Out of 11 crystals of three elements, I looked for one with a bulk modulus of 39.66 GPa, within 7.00 GPa. Each candidate was calculated in turn using PBEsol in VASP 6.6.1. The volume per atom of each candidate is already known from earlier calculations and is listed in the table below.

| candidate | structure | volume per atom (Å³) |
|---|---|---|
| NiAs2O6 | P-31m | 9.7 |
| Fe2Ni3Pt | P4/mmm | 11.6 |
| CaMg2Sb2 | P-3m1 | 27.9 |
| MgGa2Se4 | I-42m | 24.7 |
| AlGa2As3 | Imm2 | 22.8 |
| TaIrSi | half-Heusler | 17.1 |
| Cs2PdF6 | Fm-3m | 19.9 |
| HfMoSi | P3m1 | 17.3 |
| Al3Ni2Rh | P4/mmm | 12.2 |
| In3CoNi2 | Cmmm | 16.7 |
| Ba2Nb2O7 | C2/m | 20.0 |

In earlier results for crystals of three elements, the volume per atom and the bulk modulus mostly move in opposite directions, with a larger volume per atom going with a lower bulk modulus, and this guided the choice.

1. First, TaIrSi was calculated, and the result is 229.92 GPa.
2. Since the result is too high, I moved to CaMg2Sb2, whose volume per atom is larger at 27.9 Å³, and this gives 42.70 GPa.

This lies close enough to the target of 39.66 GPa, so the search ended with this crystal after two runs.